# Finding the biaxial strain in the (001) plane that gives NbWAsP3 (Cm) the wanted volume per atom

The goal is to find the biaxial strain in the (001) plane at which the volume per atom for NbWAsP3 (Cm) comes to 15.928 Å³, within 0.030 Å³. I ran PBEsol calculations in VASP 6.6.1 at several settings. Keep in mind that runs are only possible at -1.2, 0, +1.2 and +2.4 %, so the answer has to be one of those settings.

I started at 0 % and got 15.517 Å³. As the value is too low and stretching a crystal usually gives it more volume, the search shifts to +2.4 %. That run gave 15.933 Å³. Good enough, as it's inside the tolerance, and the search ends there. Between the calculated settings, interpolation puts exactly 15.928 Å³ at around +2.37 %.